This section asks which of 9 crystals of space group Amm2 reaches a density of 6.34 g/cm³, to within 0.30 g/cm³. Candidates are calculated one by one with SevenNet-0 in SevenNet 0.13.0. For all candidates, the mean atomic mass is known in advance. It is listed in the following table.

```
candidate   mean atomic mass (u)
Mg3ZnS3O                      31
BaSrO4                        48
In2Cu3Sn                      90
Zn3Pt10Sn3                   156
KMgZn3AsO3                    42
CaTiO3                        27
KLiTa2O6                      50
Ta2NbP3                       91
Cu5AuSn2                      94
```

For crystals of space group Amm2, earlier results link mean atomic mass and density. Those with a higher mean atomic mass mostly have a higher density. This relation guides the choice.

The first candidate, In2Cu3Sn, gives 8.03 g/cm³. Since the result lies above the target, a crystal with a lower mean atomic mass is taken next: BaSrO4, at 48 u, which gives 3.98 g/cm³. Since the result is too low, KLiTa2O6 is chosen next for its higher mean atomic mass of 50 u. It yields 6.50 g/cm³. KLiTa2O6 meets the target of 6.34 g/cm³ with 6.50 g/cm³. The search ends after three runs.